The task is to find, among 9 crystals that contain titanium, a crystal whose formation energy lies within 0.030 eV/atom of -0.429 eV/atom. Candidates are calculated one after the other with PET-OMat-S in UPET. The table below collects the mean nearest-neighbour distance of the candidates, as found in earlier calculations.

| candidate | structure | mean nearest-neighbour distance (Å) |
|---|---|---|
| TiPd5 | F-43m | 2.724 |
| Ti2Ag | I4/mmm | 2.843 |
| ScHf3Ti4Si8 | Pm | 2.534 |
| Ti3Pd3Si2Ge | P-62m | 2.527 |
| HfTiSi4 | P2/c | 2.569 |
| Ti2TaC2N | P-3m1 | 2.168 |
| Ti2Al2Ni2CuRu | P4mm | 2.575 |
| Zr2Ti3 | R-3m | 2.817 |
| HfTiOs2As2 | Amm2 | 2.566 |

Since earlier results for crystals that contain titanium show a larger mean nearest-neighbour distance mostly going with a higher formation energy, the mean nearest-neighbour distance is used to guide the choice.

1. The first candidate is HfTiOs2As2, and its formation energy comes out as -0.514 eV/atom.
2. With the value too low, a candidate with a larger mean nearest-neighbour distance follows. Ti2Al2Ni2CuRu, whose mean nearest-neighbour distance is 2.575 Å, gives -0.501 eV/atom.
3. The result lies below the target. The next candidate therefore has a larger mean nearest-neighbour distance: Zr2Ti3, at 2.817 Å, which gives 0.141 eV/atom.
4. The result lies above the target. The next candidate therefore has a smaller mean nearest-neighbour distance: TiPd5, at 2.724 Å, which gives -0.167 eV/atom.

For reference, the mean nearest-neighbour distance sought lies in the interval from 2.575 Å to 2.724 Å, as follows from the results so far and the rule used to choose candidates. The untried candidates all lie outside this interval. The search therefore closes without a match, and the closest computed value is -0.501 eV/atom, for Ti2Al2Ni2CuRu.